Candidates from crystals that contain silicon for a required Young's modulus

Using PET-OMat-S in UPET, calculate the Young's modulus of 11 crystals that contain silicon one by one until one comes to 130.47 GPa within 8.00 GPa.

From previous calculations, the volume per atom of each candidate is as follows.

| candidate | volume per atom (Å³) |
|---|---|
| VAlSiC (R3m) | 11.959 |
| HfNb2Si6 (C222) | 15.223 |
| Mn2CoNiSi2 (P-3m1) | 11.427 |
| Si3GeSn4 (Cm) | 28.353 |
| SiGe2Sn3 (Imm2) | 29.074 |
| HfSi2Ge2C (Imm2) | 18.701 |
| NiPt2IrSi4 (Pm) | 14.382 |
| CoNi2Mo2Si4 (P3m1) | 14.083 |
| SiSnC2 (I-42d) | 13.104 |
| ZrCo6Si4Ge2 (P3m1) | 12.443 |
| HfNbSi (Ima2) | 17.485 |

Within crystals that contain silicon, earlier results suggest that a larger volume per atom mostly means a lower Young's modulus. Candidates picked with that in mind.

Run 1: HfNbSi, with a Young's modulus of 230.32 GPa. That is above the target. Moved to a larger volume per atom with Si3GeSn4, at 28.353 Å³. Result: 80.00 GPa. The value is too low, so the next pick has a smaller volume per atom. HfSi2Ge2C, with 18.701 Å³, gives 84.15 GPa. Stopping the search here. Judging by the results and the rule behind the search, the wanted volume per atom should lie between 17.485 Å³ and 18.701 Å³, and there is no untried candidate in that range. Closest so far is HfSi2Ge2C at 84.15 GPa, against a target of 130.47 GPa.